Which of the films with (010) faces has the wanted electron affinity

This page tracks a search among 9 films with (010) faces. The goal is an electron affinity of 4.11 eV, give or take 0.08 eV. Candidates are calculated one by one with HSE06@PBE in GPAW. Structure relaxation was done separately, with PBEsol. Earlier calculations give the band gap of each candidate. The table below lists them.

| candidate | crystal structure | film | band gap (eV) |
|---|---|---|---|
| Mg3ZnO4(010) | C2/m | 6.0 Å | 3.22 |
| Mg3Se2S(010) | Cmc2_1 | 3.6 Å | 4.18 |
| NaHO(010) | P2_1/m | 6.7 Å | 4.27 |
| AlGa4InAs6(010) | Cm | 6.1 Å | 0.78 |
| Si5Ge(010) | Imm2 | 17.4 Å, H-capped | 1.41 |
| Ge5Te3S2(010) | Cm | 8.0 Å | 1.19 |
| LiC(010) | Immm | 7.2 Å | 3.90 |
| AlGaPN(010) | Cm | 7.0 Å | 1.81 |
| AlGa4As4P(010) | Cm | 6.0 Å | 0.86 |

We pick candidates using earlier results for films with (010) faces. In that group, a larger band gap mostly means a smaller electron affinity.

1. The search begins with Ge5Te3S2(010), which gives 3.79 eV.
2. Too low. We move to a smaller band gap and try AlGa4InAs6(010) (0.78 eV). The result is 4.71 eV.
3. A straight line through the last two points hits the target near a band gap of 1.05 eV. The best remaining match is AlGa4As4P(010), at 0.86 eV. Its result is 4.68 eV.

Status: finished, no crystal found. From the results and the search rule, the wanted crystal would need a band gap from 0.86 eV to 1.19 eV. No remaining candidate has a band gap in that span. The closest value was the one for Ge5Te3S2(010), at 3.79 eV.